The minimum direct gap of Li2CdSnS4 (Pmn2_1) is to be brought to 1.52 eV, within 0.02 eV. The required biaxial strain in the (001) plane is found by runs with LDA, done in VASP. Before these calculations, the structures had been relaxed with PBEsol. No settings other than 0, +1.2, +2.4 and +3.6 % can be used for the runs.

At 0 %, a first value of 1.84 eV is obtained. Too high a value was returned by the first run. That run had been made at an extreme setting. For this reason the remaining candidates all lie on one side, and +2.4 % is taken next. The result is 1.64 eV.

From a linear estimate, the target is expected near +3.8 %. So +3.6 % is used, as the closest setting. The result is 1.52 eV. The result is close enough to 1.52 eV, and the search is complete.